# Finding the thickness of a film with (11-20) faces that gives ZnHgTeSe (P3m1) the wanted band gap

Question: which thickness of a film with (11-20) faces brings the band gap of ZnHgTeSe (P3m1) to 0.84 eV, within 0.03 eV? We use PBEsol+D3(BJ) calculations in GPAW to find out. The structures used here come from an earlier relaxation with r2SCAN, which is another method. The available settings are 6.5, 8.6, 10.8 and 12.9 Å. No other values can be used.

The first run is at 6.5 Å. It gives 1.37 eV. Our first run took an end setting. The value came out too high. So we can only move in one direction. We try 10.8 Å and get 0.84 eV. This is close enough to 0.84 eV. We stop after two runs.